**Finding the strain along [001] under uniaxial stress that gives LuAuSn (half-Heusler) the right volume per atom**

To settle which strain along [001] under uniaxial stress yields a volume per atom of 23.778 Å³ for LuAuSn (half-Heusler), within 0.010 Å³, a series of PET-OMAD-S calculations was run in UPET. Runs are available at -1.6, -0.8, 0, +0.8 and +1.6 % and at no other settings.

Starting at 0 %, the calculation returns 23.646 Å³. It is known that stretching a crystal usually gives it more volume. Since the value found so far is too low, the search shifts accordingly to +0.8 %, where the result is 23.712 Å³. On a linear estimate, the target lies at about +1.60 %. The nearest setting that can be used is +1.6 %, and it gives 23.781 Å³. The run at +1.6 % gives 23.781 Å³, close enough to 23.778 Å³. The search is complete.